**Selecting among crystals that contain antimony by onset of strong absorption**

Which of 9 crystals that contain antimony reaches an onset of strong absorption of 1.304 eV, to within 0.030 eV? Candidates are calculated in turn with r2SCAN+D3(BJ) in VASP.

The table below lists the band gap of every candidate, taken from earlier calculations.

| candidate | band gap (eV) |
|---|---|
| Bi3SbTe4Se2 (Pm) | 0.444 |
| SiSbTe3 (R-3) | 0.739 |
| Ga3SbTe4Se2 (Pm) | 0.548 |
| SiSbS3 (R-3) | 1.053 |
| Sc3SbTe4Se2 (Pm) | 0.817 |
| SiSbTe2S (P1) | 0.871 |
| Si2Sb2TeS5 (P1) | 1.088 |
| Si2Sb2Te3S3 (P1) | 0.925 |
| SbAs3Te4Se2 (Pm) | 0.302 |

The choice is guided by earlier results for crystals that contain antimony: in these, a larger band gap mostly comes with a higher onset of strong absorption.

1. Calculation starts with Si2Sb2TeS5, whose onset of strong absorption comes out at 1.909 eV.
2. The value is too high, which points to a smaller band gap. The next candidate, SiSbTe3 at 0.739 eV, gives 1.382 eV.
3. With the result above the target, the search moves to a smaller band gap and takes Bi3SbTe4Se2 (0.444 eV), which gives 1.324 eV.

With this result the crystal sought is found, and no further candidates are examined.